**Finding the biaxial strain in the (0001) plane that gives MgZnO2 (P-6m2) a chosen mean nearest-neighbour distance**

Which biaxial strain in the (0001) plane gives MgZnO2 (P-6m2) a mean nearest-neighbour distance of 2.01 Å? The tolerance is 0.01 Å. Runs with PBEsol in Quantum ESPRESSO 7.5 settle this. Only the settings -3, -2, -1 and 0 % are available for runs.

The search starts at -2 %. The value there is 1.96 Å. The value so far is too low. It is known that stretching a crystal usually moves its atoms apart. The next setting is chosen on the side this points to. That setting is 0 %. It gives 2.00 Å. This value counts as a match for the target of 2.01 Å. The search ends here.